At which volume per atom does the pressure of CsI (CsCl type) come to 0.8 GPa, within 0.1 GPa? We answer this with revPBE+D3(BJ) calculations in VASP. Calculations are available only at 44.762, 45.714, 47.619 and 48.571 Å³.

The calculation at 45.714 Å³, the starting point, gives 1.4 GPa. The value so far is too high. Since a smaller volume means a higher pressure, the next run used 48.571 Å³, which gave 0.5 GPa. A straight line through the two most recent points meets the target near 47.62 Å³. The run at 47.619 Å³, the nearest possible setting, yields 0.8 GPa. The result meets the target of 0.8 GPa within the tolerance, ending the search after three runs.